Using PET-MAD-S 1.6 in UPET, the strain along [001] under uniaxial stress was adjusted from run to run to bring the maximum zone-centre phonon frequency without LO shift of ZrC (rock salt) to 421.2 cm⁻¹, within 1.0 cm⁻¹. The available settings are limited to 0, +1.5, +3 and +4.5 %.

At 0 %, the starting point, the result is 393.4 cm⁻¹. An undershoot at the very first run, which used the outermost setting, leaves a single direction open. Moving one step in that direction, to +3 %, gives 413.1 cm⁻¹. On a straight-line estimate the target falls at about +4.2 %, so the next run is at the nearest setting, +4.5 %. It gives 421.4 cm⁻¹. This is within the tolerance of the target, so the search ends here.